**Minimum direct gap across crystals of space group Pna2_1: searching for a target value**

We have 9 crystals of space group Pna2_1 and want the one whose minimum direct gap is 1.9 eV, give or take 0.1 eV. Each candidate is calculated separately with PBE in GPAW.

Previous calculations have already provided the volume per atom of all candidates, as shown here:

```
candidate,volume per atom (Å³)
BeSiN2,8.6
InAlN2,13.1
MgSiN2,10.9
GeO2,16.3
MgGeN2,12.1
CdSb2,36.8
ZnSiN2,10.6
NaAlO2,12.8
CdP2,23.9
```

A rule of thumb from earlier work on crystals of space group Pna2_1: where the volume per atom is larger, the minimum direct gap is mostly smaller. This guides the choice here. For NaAlO2, the first one tried, the minimum direct gap is 3.9 eV. The result is above the target, so I moved to a crystal with a larger volume per atom, namely CdP2 (23.9 Å³). That gives 1.7 eV. To bring the value up, the next candidate needs a smaller volume per atom. That is GeO2, with 16.3 Å³, which gives 3.4 eV. Result after three runs: no crystal found. What we computed and the rule behind the search both point to a volume per atom between 16.3 Å³ and 23.9 Å³ for the crystal we are after. Every untried candidate falls outside that range. The closest was CdP2, at 1.7 eV.